# Worked solution: matching the uniaxial stress of KH (rock salt) by choice of strain along [111] under uniaxial stress

I want the strain along [111] under uniaxial stress at which KH (rock salt) has a uniaxial stress of 0.583 GPa, to within 0.060 GPa. To find it, I run MACE-MPA-0 calculations in MACE. Only the following settings can be computed: -2, -1, +1 and +2 %.

At +1 % I obtain 0.284 GPa.

The result is too low. I know that more stretching needs more tensile stress, so the next setting is +2 %. It gives 0.581 GPa. This satisfies the tolerance, so no further run is needed.